Band gap across crystals of space group R3: looking for a match to the target

Which of 11 crystals of space group R3 has a band gap of 2.7 eV, within 0.1 eV? The band gap was calculated with PBEsol in the unnamed plane-wave code, one candidate at a time.

For reference, here is the formation energy of every candidate, taken from previous calculations.

| candidate | formation energy (eV/atom) |
|---|---|
| NaTi2BiO6 | -2.4984 |
| TiCr3O6 | -2.2396 |
| Ir3RuSn4 | -0.0828 |
| LiNb2AgO6 | -2.2393 |
| SrSiAs | -0.4772 |
| Al3InS6 | -0.9671 |
| Li2BiPO6 | -1.6782 |
| Zn6Se5S | -0.6883 |
| GaIn3C6N12 | 0.0146 |
| ScAl2BiO6 | -2.7042 |
| CoIr3Sn4 | -0.0669 |

Earlier results for crystals of space group R3 show that those with a higher formation energy mostly have a smaller band gap. This guides the choice of the next candidate.

The search begins with Li2BiPO6, which gives 1.5 eV.

Too low, so we looked for a lower formation energy. The choice is ScAl2BiO6, whose formation energy is -2.7042 eV/atom, and the result is 2.9 eV.

Drawing a straight line through the two most recent results gives a formation energy of roughly -2.5576 eV/atom. Among those left, NaTi2BiO6 (-2.4984 eV/atom) is nearest, and its result is 2.7 eV.

This crystal meets the target of 2.7 eV and is the one we wanted. The search took three runs.